So, for MoP (WC type): which share of P replaced by As brings its density to 8.5 g/cm³, to within 0.1 g/cm³? We'll work it out with r2SCAN, using VASP. The runs are limited to 0, 33.3, 66.7 and 100 %, with nothing in between.

Our first run is at 33.3 %, and it comes out at 7.8 g/cm³.

The value is below the target, but one run doesn't tell us which way to move. At 100 % we get 8.8 g/cm³.

A straight line through the last two runs hits the target at about 80 %. The nearest setting we can use is 66.7 %, which gives 8.3 g/cm³.

Neither 66.7 % nor 100 % gets within the tolerance of the target, even though 8.5 g/cm³ falls between their results and there is no setting in between. Of the two, 66.7 % comes closest, at 8.3 g/cm³. Drawing a line between them, we'd expect to reach the target near 80 %.